**Screening crystals of space group P6_3mc for a target volume per atom**

We want to find, among 9 crystals of space group P6_3mc, one whose volume per atom is 12.57 Å³ to within 0.50 Å³. Each candidate is calculated in turn with PBEsol in VASP 6.6.1.

The following table lists the mean atomic mass of all candidates, which is already available.

\begin{tabular}{lr}
\hline
candidate & mean atomic mass (u) \\
\hline
MgZn4O5 & 36.58 \\
BeAuSb & 109.25 \\
HgS & 116.33 \\
GaIn3N4 & 58.78 \\
Si3GeC2 & 30.15 \\
CeHgSn & 153.14 \\
CrAlMoC & 46.73 \\
LiMgSb & 51.00 \\
Cd3Te2Se & 111.90 \\
\hline
\end{tabular}

For crystals of space group P6_3mc, earlier results suggest that the mean atomic mass and the volume per atom mostly rise together, so those with a higher mean atomic mass tend to have a larger volume per atom. This guides the choice.

Starting with BeAuSb, the volume per atom is 19.60 Å³. The target lies below this value. The next crystal should have a lower mean atomic mass, and LiMgSb, at 51.00 u, is chosen. Its result is 23.71 Å³. For LiMgSb the result went away from the target despite its mean atomic mass, a reminder that the rule of thumb is only rough. The search continues. Because the result is too high, we choose Si3GeC2 next, whose mean atomic mass of 30.15 u is lower. Its value is 12.91 Å³. This crystal therefore fulfils the search, which ends after three runs.